Finding the strain along [111] under uniaxial stress that gives GaAs (zinc blende) a wanted phonon-limited electron mobility at 300 K across the stress

The question here concerns GaAs (zinc blende): what strain along [111] under uniaxial stress brings its phonon-limited electron mobility at 300 K across the stress to 10807.8 cm²/(V s), give or take 70.0 cm²/(V s)? Calculations with r2SCAN, carried out in VASP, provide the answer. The mobility also draws on other calculations: HSE06 bands from VASP, and GGA electron–phonon couplings from Quantum ESPRESSO. The settings available for the runs are limited to 0, +1.2, +2.4 and +3.6 %.

Starting at 0 %, we obtain 9341.1 cm²/(V s). The first run already used a setting at one end of the available range, and its value came out too low. Only settings on one side of it are therefore left to try, so the search moves on to +1.2 %, which gives 9761.7 cm²/(V s).

If the last two results are joined by a straight line, the target falls at about +4.2 %. The closest setting on offer is +3.6 %, which gives 10800.8 cm²/(V s). This meets the target of 10807.8 cm²/(V s) within the tolerance, and so the search is finished.

To close this part, the table below summarizes every run in the sequence in which it was carried out.

| strain (%) | phonon-limited electron mobility at 300 K across the stress (cm²/(V s)) |
|---|---|
| 0 | 9341.1 |
| 1.2 | 9761.7 |
| 3.6 | 10800.8 |